This section looks for the biaxial strain in the (10-10) plane at which the volume per atom of BaAgAs (P6_3/mmc) comes to 27.76 Å³ (to within 0.10 Å³). The calculations use r2SCAN in VASP. Runs are possible at -3, -1.5, 0, +1.5 and +3 % and at no other settings.

A first calculation at +3 % yields 29.04 Å³. The current value is too high. It is known that stretching a crystal usually gives it more volume, so the appropriate next step is 0 %, for which the value is 27.81 Å³. The result falls within the tolerance, so no further runs are needed. In all, two runs were made.